To find a crystal with a minimum direct gap of 6.258 eV (tolerance 0.100 eV) among 13 crystals of three elements, we calculated candidates individually with GLLB-SC in GPAW. Each structure had been relaxed with rev-vdW-DF2 before the present calculations.

Known values of the mean atomic mass for all candidates are given in the following table.

```
candidate,mean atomic mass (u)
Ge3SnS4 (Pm),58
SnPbCl4 (C2/m),78
ZnCd2F6 (Immm),45
Ga2PBr (R3m),63
ZnSnO2 (Aem2),54
Ca3SnI8 (P3m1),105
Mo4Te7Se (Pm),113
PtSnS4 (P-3m1),74
SnPbO2 (P4mm),89
GeSnO2 (Aem2),56
ZnPbSe2 (P3m1),108
GaIn3Se4 (P3m1),91
ZnPbS2 (R3m),84
```

The choice of the next candidate was based on earlier results for crystals of three elements, in which a higher mean atomic mass mostly accompanies a smaller minimum direct gap.

The first candidate, SnPbO2, gives a minimum direct gap of 2.643 eV.

Being too low, the value calls for a lower mean atomic mass. For ZnSnO2, with 54 u, the result is 3.218 eV.

Next, ZnCd2F6 was chosen for its lower mean atomic mass of 45 u, since the previous value was too low. It yields 6.238 eV.

With this result within the tolerance, the crystal meets the target of 6.258 eV, and no further candidates were examined.